Goal for SiO2 (P4_32_12): find the pressure that gives a density of 2.985 g/cm³, to within 0.040 g/cm³. Runs are done in UPET 0.3.1 at the PET-MAD-S 1.6 level. The available settings are 0, 2.5, 5, 7.5 and 10 GPa, and no others can be run.

First run at 2.5 GPa: 2.643 g/cm³. Pressure raises the density. With the value too low, that points to 5 GPa as the next setting. Result: 2.850 g/cm³. A straight line through the last two runs reaches the target at about 6.6 GPa. The nearest available setting is 7.5 GPa, which gives 2.998 g/cm³. Close enough to 2.985 g/cm³. Stopped after three runs.